At which biaxial strain in the (001) plane does the minimum direct gap of Al6As5P (Pm) reach 1.24 eV, within 0.03 eV? This is answered here by calculations with rSCAN in GPAW 26.7.0. The crystal structures were relaxed beforehand with r2SCAN, a different method from the one used for the values here. The data set covers the settings -4.5, -3, -1.5 and 0 % and no others.

A first calculation at 0 % yields 1.77 eV. The search began at one boundary of the settings, where the value proved too high. Moving to the only side left, it tries -1.5 % and finds 1.64 eV.

The last step went the right way but not far enough, so the next run goes further, to -4.5 %. It gives 1.25 eV. Since this lies within the tolerance, the search is finished.